Which crystal to pick among crystals that contain tin for a target bulk modulus

This entry follows a search among 11 crystals that contain tin for a bulk modulus of 44.5 GPa, to within 6.0 GPa. Each candidate was calculated in turn with r2SCAN in the unnamed plane-wave code. Previous calculations already provide the mean nearest-neighbour distance for all candidates. They are collected in the table.

```
candidate	mean nearest-neighbour distance (Å)
SiGe2Sn (P-4m2)	2.49
Ir3Sn2S2 (R-3m)	2.46
SnC (zinc blende)	2.19
Zr4Ni3PdSn4 (P-43m)	2.66
Ac2ZnSn (Heusler)	3.48
SiSn4 (R-3m)	2.70
GeSn2Te4 (C2/m)	2.97
GeSn2C (P-4m2)	2.36
Si4GeSn3 (Pm-3m)	2.77
Al4SiSnO10 (Amm2)	1.82
ZnSnO3 (R3c)	2.00
```

Within crystals that contain tin, the mean nearest-neighbour distance and the bulk modulus have mostly moved in opposite directions in earlier results: a larger mean nearest-neighbour distance, a lower bulk modulus. That helps decide where to look.

The search begins with Zr4Ni3PdSn4, which gives 130.8 GPa. Too high, so we looked for a larger mean nearest-neighbour distance. The choice is Ac2ZnSn, whose mean nearest-neighbour distance is 3.48 Å, and the result is 46.8 GPa. That settles it: Ac2ZnSn gives 46.8 GPa, close enough to 44.5 GPa, after two runs.